We ask which of 14 films that contain indium has an ionisation energy of 4.50 eV, within 0.08 eV. We compute the ionisation energy for one candidate at a time with revTPSS in VASP. The crystal structures were relaxed beforehand with PBEsol. For each candidate, the band gap is known from previous calculations. These values are shown below.

| candidate | crystal structure | film | band gap (eV) |
|---|---|---|---|
| GaInSb2(11-20) | – | 9 Å, Sb at the surface | 0.95 |
| GaInAs2(11-20) | R3m | 8.3 Å | 1.09 |
| In3AsPN(100) | Imm2 | 4.0 Å | 0.45 |
| LiInSe2(110) | I-42d | 6.3 Å | 2.08 |
| In2SbAs(110) | – | 9 Å, Sb at the surface | 0.68 |
| Y2Sc2InN5(010) | Immm | 7.0 Å | 0.71 |
| In2TeS(110) | Pmn2_1 | 7.8 Å | 0.87 |
| GaIn2As3(100) | I-4m2 | 8.4 Å | 0.99 |
| InAlN2(110) | P4/mmm | 8.8 Å | 0.55 |
| InAs(110) | – | 9 Å, As at the surface | 0.99 |
| Ga3In2SbAs4(010) | Cm | 8.4 Å | 0.98 |
| In2AsP(11-20) | P3m1 | 8.4 Å | 1.47 |
| TaInO4(001) | – | 8 Å, O at the surface | 2.80 |
| AlGaInAs3(11-20) | P3m1 | 6.2 Å | 0.33 |

Previous results on films that contain indium indicate that the ionisation energy is mostly higher where the band gap is larger. The search relies on this trend.

1. We start with GaInAs2(11-20), which gives 4.97 eV.
2. The result is too high. We therefore pick a crystal with a smaller band gap: In2SbAs(110), at 0.68 eV. It gives 4.47 eV.

The search is complete after two runs, as this crystal meets the target within the tolerance.